Out of 11 crystals of space group P-6m2, the goal is one with a band gap of 3.93 eV, within 0.09 eV. Candidates are calculated one after another with G0W0@PBEsol in VASP 6.6.1. Before these calculations, the structures had been relaxed with a different method, PBE. The mean atomic mass of each candidate, known in advance, is listed here.

| candidate | mean atomic mass (u) |
|---|---|
| BaLiAs | 73 |
| GaAlN2 | 31 |
| Y2MgTe4 | 102 |
| Al3InN4 | 31 |
| InB3N4 | 25 |
| ScAlN2 | 25 |
| Sc3AlN4 | 27 |
| La2ZnP2Te | 89 |
| Sr2TlAsI2 | 118 |
| AlBN2 | 16 |
| Y2MgSe4 | 74 |

Looking at earlier results for crystals of space group P-6m2, the ones with a higher mean atomic mass mostly show a smaller band gap, so the mean atomic mass serves as a guide in the choice. The calculation for Sc3AlN4, the first candidate, gives 2.26 eV. Too low. A lower mean atomic mass should help, so AlBN2 is next, with a mean atomic mass of 16 u, and it gives 3.93 eV. So this crystal is the one, found after two runs.